The task is to find which of 10 crystals of space group Pmmn has a formation energy of −0.5383 eV/atom, within 0.0700 eV/atom. Single-candidate runs with PBE in GPAW are used.

Table: mean nearest-neighbour distance of the candidates, from earlier calculations.

```
candidate  mean nearest-neighbour distance (Å)
Zr2SiC                                  2.3752
NiSi                                    2.3577
Cu3Sn                                   2.6497
V2S5                                    2.1456
AlCu                                    2.5389
NiGe                                    2.3744
AlNi                                    2.4695
Ta2O5                                   1.9267
CsNa2BO3                                1.9106
ZrHfGe2                                 2.7563
```

Earlier results for crystals of space group Pmmn show that those with a larger mean nearest-neighbour distance mostly have a higher formation energy. This guides the choice of candidates.

Run 1: Ta2O5, formation energy −2.8107 eV/atom. Below target, so the next choice is Cu3Sn, with a larger mean nearest-neighbour distance of 2.6497 Å. It yields −0.0006 eV/atom. Linear estimate from the last two points: target at a mean nearest-neighbour distance of about 2.5114 Å. Closest remaining candidate: AlCu, at 2.5389 Å. Result: −0.1553 eV/atom. A straight line through the last two results puts the target at a mean nearest-neighbour distance of about 2.2646 Å. Of the remaining candidates, NiSi comes nearest (2.3577 Å). It gives −0.4468 eV/atom. The result is too high. V2S5, with a smaller mean nearest-neighbour distance of 2.1456 Å, follows and gives −0.5253 eV/atom. This meets the target within the tolerance, and the search among the crystals ends here.